Target ionisation energy in films that contain tellurium: a candidate search

The question is which of 15 films that contain tellurium has an ionisation energy of 4.235 eV, within 0.060 eV. The ionisation energy is calculated for one candidate at a time with PBEsol in Quantum ESPRESSO. For each candidate, band gap is already known from earlier calculations and is listed here:

```
candidate        crystal structure    film  band gap (eV)
Mg2Zn2Te3S(010)                 Cm   4.3 Å            2.7
ZnHg2Te2S(010)                Imm2   6.6 Å            0.5
RbHfAgTe3(010)              P2_1/m   8.3 Å            1.2
Zn5TeSeS3(010)                Imm2   3.9 Å            1.8
Sn2TeSe(11-20)                R-3m   4.3 Å            1.0
Nb2Te3(010)                   C2/m   3.6 Å            0.2
TeO2(001)                 P4_32_12   9.3 Å            2.4
PdTeSe(11-20)                 P3m1   3.9 Å            0.0
LiScTe2(11-20)                 R3m   4.6 Å            1.7
HgCdTe2(11-20)                P3m1   6.9 Å            1.4
Pb4Te2SeS(010)                C2/m   4.4 Å            1.3
Y2TeO6(10-11)                  R-3  19.5 Å            2.8
SbTe(10-10)                  P-3m1   5.0 Å            0.3
Zn5Te2Se3(100)                Imm2   6.2 Å            1.7
Pb5TeS4(110)                  I4/m   6.7 Å            0.8
```

Among films that contain tellurium, band gap and ionisation energy mostly rise together according to earlier results. This trend was used to pick the next candidate.

The first candidate is HgCdTe2(11-20), for which an ionisation energy of 5.300 eV is obtained.

To bring the result down, PdTeSe(11-20) was tried, having a smaller band gap of 0.0 eV. It gives 4.260 eV.

The result lies within tolerance, so this is the crystal being searched for.